### Tuning the density of CsKICl (P4/mmm) by pressure

The aim is to find the pressure that gives CsKICl (P4/mmm) a density of 3.445 g/cm³, to within 0.020 g/cm³. Runs with WC in SIESTA 5.4.2 settle the question. Runs are available only at the following settings: 0, 0.5, 1 and 2 GPa.

Starting at 0 GPa, the calculation gives 3.073 g/cm³.

So far the result is too low. It is known that pressure raises the density, which points the search toward 1 GPa. That run gives 3.281 g/cm³.

Drawing a straight line through the last two results puts the target near 1.79 GPa. The closest setting on offer is 2 GPa, and it gives 3.449 g/cm³.

This is close enough to 3.445 g/cm³, so no further runs are needed.